# Finding the strain along [010] under uniaxial stress that gives MgZn2CdTe4 (Pmm2) a chosen band gap

I tried to determine the strain along [010] under uniaxial stress at which MgZn2CdTe4 (Pmm2) reaches a band gap of 1.803 eV, allowing a deviation of 0.009 eV. All runs were done with HSE06@PBE in GPAW 26.7.0. Before these calculations, I had relaxed the crystal structures with PBE. My calculations are limited to the settings 0, +1.5, +3 and +4.5 %.

For a starting point I chose +4.5 %. This gave 1.694 eV. The starting setting was already at the limit of the range, and the value was too low, so only one direction was left to search. The run with +1.5 % gave 1.809 eV.

Since this lies within the tolerance, I took it as the final result and stopped. If I interpolate between the runs, exactly 1.803 eV would be reached at about +1.66 %.